# Hydrogen vacancies: looking for a given defect formation energy

The task is to find which of 12 hydrogen vacancies has a defect formation energy of 2.2 eV, within 0.1 eV. We calculate the defect formation energy for one candidate at a time with SevenNet-l3i5 in SevenNet 0.13.0. Here are the outward shifts of the neighbours of the candidates, all from earlier calculations.

```
candidate	crystal structure	defect	mean outward shift of neighbours (Å)
NaBH4	P4_2/nmc	H vacancy, cell of 23 atoms	0.1
AlHO2	Pmn2_1	H vacancy, cell of 31 atoms	0.1
CsLiH4SO5	Cm	H vacancy (site 2 of 3), cell of 23 atoms	0.4
LaYH6O6	P-6	H vacancy (site 2 of 2), cell of 27 atoms	0.2
Cu4HN	P-42m	H vacancy, +1.2% biaxial strain in the (001) plane, cell of 23 atoms	-0.1
ThCu2H2	P6/mmm	H vacancy, cell of 29 atoms	0.0
Sr2H3I	P-3m1	H vacancy (12-fold site), cell of 23 atoms	0.0
CuAsH2O4	Pna2_1	H vacancy (site 1 of 2), cell of 31 atoms	0.2
CaH2	Pnma	H vacancy (11-fold site), cell of 47 atoms	0.0
ZrTiH2	Pmmm	H vacancy, cell of 31 atoms	0.0
SrHBr	P4/nmm	H vacancy, cell of 23 atoms	0.1
TiH2	fluorite	H vacancy, cell of 47 atoms	0.0
```

Among hydrogen vacancies, a larger outward shift of the neighbours mostly goes with a higher defect formation energy, according to earlier results. That helps us decide which candidate to try. Our first candidate, the H vacancy in TiH2, gives a defect formation energy of 0.0 eV. Since the result is too low, the next candidate should have a larger outward shift of the neighbours. We take the H vacancy in CsLiH4SO5 (0.4 Å) and get 2.2 eV. The H vacancy in CsLiH4SO5 gives 2.2 eV, close enough to 2.2 eV, so we stop here after two runs.